Among 12 crystals that contain copper, which one has a longitudinal speed of sound of 5.73 km/s, within 0.10 km/s? Calculations with MACE-MPA-0 in MACE 0.3.16 check one candidate at a time.

Earlier calculations give the mean nearest-neighbour distance of each candidate. The table lists them.

```
candidate      structure  mean nearest-neighbour distance (Å)
Cu6BiSbTe8          Amm2                                 2.63
InCuGeSnO6            R3                                 1.99
Cu5Pt               C2/m                                 2.60
InCuPt2           P4/mmm                                 2.79
ScAlCu2O4           C2/m                                 1.89
SmYCuO4             I4mm                                 2.14
InCuSe2             Amm2                                 2.50
Al8CoNiCu4Pt2       Fmm2                                 2.54
Cu3BiTe4           I-42m                                 2.64
Al2CuAgTe4         I-42m                                 2.64
Cu2Ag2SO            Cmm2                                 1.99
NiCu3Pt2           P-3m1                                 2.60
```

We choose by mean nearest-neighbour distance. For crystals that contain copper, a larger mean nearest-neighbour distance has mostly gone with a lower longitudinal speed of sound.

1. We begin with InCuPt2 and get 4.02 km/s.
2. The result is below the target. We pick a crystal with a smaller mean nearest-neighbour distance. This is InCuSe2, at 2.50 Å. It gives 3.46 km/s.
3. InCuSe2 went the wrong way, against the rule of thumb. The mean nearest-neighbour distance alone does not decide the result. We continue. With the result below the target, ScAlCu2O4 is calculated next, as its mean nearest-neighbour distance of 1.89 Å is smaller. This yields 6.99 km/s.
4. From the last two results, a straight line points to a mean nearest-neighbour distance near 2.11 Å. SmYCuO4 is nearest among the rest, at 2.14 Å. It gives 5.76 km/s.

This crystal fits. The search stops here.